The mean nearest-neighbour distance of PbTiO3 (P4mm) as a function of biaxial strain in the (001) plane

The aim is to find, by calculation with PET-OMat-S in UPET, the biaxial strain in the (001) plane for which the mean nearest-neighbour distance of PbTiO3 (P4mm) equals 1.9872 Å within 0.0009 Å. Calculations are available at -2, -1, 0, +1 and +2 % and at no other settings.

The search opens with a run at 0 %, which gives 1.9951 Å. The value so far is too high. Since stretching a crystal usually moves its atoms apart, the next setting is −2 %, which gives 1.9878 Å. That is close enough to the target of 1.9872 Å, so no further run is needed.